## Picking out one of the films with (11-20) faces by its surface energy

Among 16 films with (11-20) faces, I looked for one with a surface energy of 1.29 J/m² (within 0.10 J/m²), calculating the candidates one after another with PET-OMat-S in UPET. The table below lists the mean nearest-neighbour distance for each candidate, taken from earlier calculations.

```
candidate         crystal structure    film  mean nearest-neighbour distance (Å)
AlIn2P3(11-20)                 P3m1   4.1 Å                                 2.42
NaAuTe(11-20)              P6_3/mmc   7.1 Å                                 2.78
CsMgCl3(11-20)             P6_3/mmc  14.9 Å                                 2.71
CoNiMoSi3(11-20)                R3m   7.5 Å                                 2.31
ZnSiSb2(11-20)                  R3m   4.3 Å                                 2.54
ZnCdO2(11-20)                   R3m   6.9 Å                                 1.99
ScB2(11-20)                  P6/mmm   9.4 Å                                 1.97
MnFeCo(11-20)                  P3m1   6.1 Å                                 2.40
Al5Ni2(11-20)                  R-3m   5.7 Å                                 2.45
MnNiTe2(11-20)                 R-3m   5.7 Å                                 2.61
B3BiSbAs(11-20)                P3m1   3.7 Å                                 2.11
HgCdSe2(11-20)                 P3m1   6.6 Å                                 2.63
Al2Ga3P4N(11-20)                R3m   3.7 Å                                 2.17
Rb2PdC2(11-20)                P-3m1   8.2 Å                                 2.12
TiNiSi4(11-20)                 R-3m   3.7 Å                                 2.32
PrHg2(11-20)                 P6/mmm   5.1 Å                                 3.25
```

Since earlier results for films with (11-20) faces show that a larger mean nearest-neighbour distance mostly comes with a lower surface energy, that relation is used to decide which candidate to try.

For the first candidate, ScB2(11-20), the calculated surface energy is 2.85 J/m². As the result lies above the target, the search continues with MnNiTe2(11-20), where the mean nearest-neighbour distance is larger at 2.61 Å, and obtains 0.47 J/m². A linear estimate from the last two results points to a mean nearest-neighbour distance of roughly 2.39 Å. The nearest remaining crystal is MnFeCo(11-20) (2.40 Å), and its result is 2.62 J/m². The last two results, joined by a straight line, suggest a mean nearest-neighbour distance of about 2.53 Å. That makes ZnSiSb2(11-20) the next choice, with 2.54 Å, and it returns 0.35 J/m². A straight line through the last two results puts the target at a mean nearest-neighbour distance of about 2.48 Å. Of the remaining candidates, Al5Ni2(11-20) comes closest at 2.45 Å, and it gives 1.28 J/m². This is the one we were after, which ends the search after five runs.